## Share of N replaced by C and the lattice parameter a of TaNbN2 (Pmm2)

We search for the share of N replaced by C that brings the lattice parameter a of TaNbN2 (Pmm2) to 2.8619 Å within 0.0006 Å, using PBEsol in VASP 6.6.1. We can run calculations only at 0, 6.25, 12.5 and 25 %.

A first calculation at 12.5 % returns 2.8588 Å.

With the value too low and only one run done, we test 25 % to find the direction. It returns 2.8537 Å.

A straight line through the last two runs reaches the target at about 4.9 %. The nearest available setting is 6.25 %, which gives 2.8618 Å.

That result meets the tolerance, and the search ends after three runs.